Task: find the thickness of a film with (11-20) faces at which the mean nearest-neighbour distance of NbWCN (P3m1) reached 2.0770 Å, within 0.0020 Å. Calculations were run with PBEsol in the unnamed plane-wave code. We could run the calculations at 4.4, 5.8, 7.3 and 8.7 Å, and at no other settings.

A first calculation at 4.4 Å gave 2.0695 Å. The result of the first run, made at an end of the range of settings, was too low. That left only the settings on one side. 7.3 Å was tried next and gave 2.1010 Å. Since the target fell between the runs at 4.4 Å and 7.3 Å, a run at 5.8 Å was made next. Result: 2.0768 Å. The search ended here, since the result was inside the tolerance. Total: three runs.